# A target Debye temperature sought across crystals of four elements

The aim is to identify, among 14 crystals of four elements, a crystal whose Debye temperature is 489 K to within 10 K. Candidates are calculated one after another with PET-OMAD-S using UPET.

Earlier calculations give the following values of mean nearest-neighbour distance for the candidates.

| candidate | mean nearest-neighbour distance (Å) |
|---|---|
| CsRbAg4I6 (Amm2) | 2.974 |
| Cs3KPd2Cl8 (Fmmm) | 2.612 |
| YScGaAu (P-43m) | 2.947 |
| Al2InSbP2 (P3m1) | 2.468 |
| ZrHf2Si3N8 (P1) | 1.801 |
| HfSiGeN4 (Pm) | 1.819 |
| HfVMoC2 (R3m) | 2.120 |
| ZnCdHgSe3 (Imm2) | 2.547 |
| AlGaBiAs (Pmm2) | 2.554 |
| SrCuAgGe2 (I-4m2) | 2.682 |
| Be2GeSnP4 (I-4) | 2.225 |
| HfTa2MoC4 (Pmm2) | 2.203 |
| In8SbAs4P3 (R3m) | 2.596 |
| Zn3Cd2Te3Se2 (R3m) | 2.611 |

The search draws on a tendency seen in earlier results for crystals of four elements, where those with a larger mean nearest-neighbour distance mostly have a lower Debye temperature. Calculated first, Zn3Cd2Te3Se2 has a Debye temperature of 200 K. This result is too low. A crystal with a smaller mean nearest-neighbour distance is therefore next. This is HfSiGeN4, with a mean nearest-neighbour distance of 1.819 Å. It gives 431 K. Since the result is below target, ZrHf2Si3N8 is chosen for its smaller mean nearest-neighbour distance of 1.801 Å. It gives 482 K. This crystal is the one that was sought, and the search ends here.